The goal was to identify which of 15 films with (11-20) faces has an electron affinity of 3.1 eV to within 0.1 eV. For this purpose, the electron affinity was calculated with HSE03 in VASP 6.6.1, one candidate after another. All calculations were performed on structures that had previously been relaxed with PBEsol.

The following table gives, for each candidate, the band gap known from earlier calculations.

| candidate | crystal structure | film | band gap (eV) |
|---|---|---|---|
| In3SbAs2(11-20) | P3m1 | 6.6 Å | 0.682 |
| GaInSb2(11-20) | P3m1 | 4.5 Å | 1.721 |
| In3AsP2(11-20) | P3m1 | 10.5 Å | 1.408 |
| CdZnS2(11-20) | P3m1 | 5.9 Å | 3.191 |
| Ag6TeO6(11-20) | R-3 | 10.3 Å | 1.134 |
| BeSiP2(11-20) | – | 11 Å, P at the surface | 0.609 |
| In2CS(11-20) | P3m1 | 7.6 Å | 0.996 |
| ZnHgSe2(11-20) | P3m1 | 8.3 Å | 1.928 |
| SrCaAl4Si4(11-20) | – | 8 Å, Ca at the surface | 0.825 |
| Mg2BrCl3(11-20) | P-6m2 | 4.3 Å | 4.658 |
| AlIn2Sb2As(11-20) | P3m1 | 4.4 Å | 1.821 |
| Sc2Al3B5N10(11-20) | – | 7 Å, Sc at the surface | 2.176 |
| ScN(11-20) | P6_3/mmc | 5.5 Å | 1.679 |
| GaIn2AsP2(11-20) | P3m1 | 8.2 Å | 1.665 |
| Si2Ge(11-20) | P3m1 | 5.9 Å, H-capped | 1.996 |

For films with (11-20) faces, a larger band gap has mostly been found alongside a smaller electron affinity in earlier results, which informed the order in which candidates were examined. The initial calculation, for Ag6TeO6(11-20), gives 4.5 eV. As the value lies above the target, the search continued with Sc2Al3B5N10(11-20), which has a larger band gap of 2.176 eV and gives 1.4 eV. Going by a linear estimate through the last two results, the target lies at a band gap near 1.605 eV. Among the remaining crystals, GaIn2AsP2(11-20) is closest with 1.665 eV, and it gives 3.8 eV. A straight line through the last two results puts the target at a band gap of about 1.814 eV. Of the candidates left, AlIn2Sb2As(11-20) comes nearest, with 1.821 eV. It gives 3.5 eV. This is above the target, so we turned to a crystal with a larger band gap, namely Si2Ge(11-20) (1.996 eV), which gives 3.1 eV. This crystal is therefore the one sought, and the search ended after five runs.